The aim here is to find the biaxial strain in the (100) plane at which the in-plane stress of CuAgPdSn (Pm) reaches 1.3 GPa, within 0.3 GPa. This is done with calculations using r2SCAN in VASP. No settings other than -2.4, -1.2, +1.2 and +2.4 % can be used in the calculations.

The first run, at −2.4 %, gives −3.7 GPa. Because more stretching needs more tensile stress, and the value at this point is too low, it makes sense to move to −1.2 %. This run gave −1.9 GPa. The last two results suggest, using a straight line, that the target lies at about +0.9 %. The run at +1.2 %, the nearest available setting, gives 1.5 GPa. This is within the tolerance of the target, so the search ends here.